At which biaxial strain in the (001) plane does the volume per atom of GaInSe2 (I222) come to 26.091 Å³, to within 0.060 Å³? This is answered here by r2SCAN calculations using VASP. Calculations are available only at the settings 0, +1.2, +2.4 and +3.6 %.

The initial run is carried out at +1.2 % and gives 26.503 Å³.
So far the value is too high. It is known that stretching a crystal usually gives it more volume, and the search is therefore moved to 0 %, where 26.113 Å³ results.
The target of 26.091 Å³ is thus reached within the tolerance, and the search ends here.